We looked for a crystal with an effective hole mass of 0.33 mₑ, give or take 0.07 mₑ, among 9 crystals of four elements. Candidates were calculated one by one with r2SCAN in VASP 6.6.1.

The band gap of every candidate is already known from earlier calculations:

\begin{tabular}{lr}
\hline
candidate & band gap (eV) \\
\hline
MgAl4CdS8 (F-43m) & 3.0 \\
LuYAl2O6 (P2\_1/c) & 3.6 \\
GaB2As2P (P3m1) & 0.9 \\
Rb2Au2ICl5 (P1) & 0.6 \\
LaY5Ta2O14 (C2/m) & 4.0 \\
Li2AlGaSe4 (I-4) & 3.2 \\
Ga5InAs5P (Cm) & 0.9 \\
Al3Ga2InP6 (Pm) & 1.8 \\
La3BiCl4O4 (I4mm) & 4.4 \\
\hline
\end{tabular}

Among crystals of four elements, a larger band gap has mostly gone with a larger effective hole mass in earlier results, and the search uses that as a guide.

A first calculation for LaY5Ta2O14 gives an effective hole mass of 1.98 mₑ. That is too high, so next comes a crystal with a smaller band gap: Rb2Au2ICl5, at 0.6 eV. It gives 0.28 mₑ. So this is the crystal we were looking for.